At which pressure does the mean nearest-neighbour distance of CaCN2 (R-3m) come to 1.531 Å, within 0.001 Å? I tried to answer this with r2SCAN calculations in VASP 6.6.1. I could only run the calculations at 0, 2, 4, 6 and 8 GPa, so the answer has to come from those settings.

The first calculation, at 8 GPa, comes out at 1.513 Å. So far the value was too low. It is well established that pressure usually brings the atoms closer together, so the next setting to try was 6 GPa, and it gave 1.518 Å.

By a straight line through the last two points, the target should lie around 0.8 GPa. At 0 GPa, the nearest setting, the result is 1.539 Å. A straight line through the last two runs reaches the target at about 2.3 GPa. The nearest setting available is 2 GPa, and it gives 1.531 Å. This is within the tolerance, so the search is over.

The following table collects each of the runs mentioned so far, from first to last.

| pressure (GPa) | mean nearest-neighbour distance (Å) |
|---|---|
| 8 | 1.513 |
| 6 | 1.518 |
| 0 | 1.539 |
| 2 | 1.531 |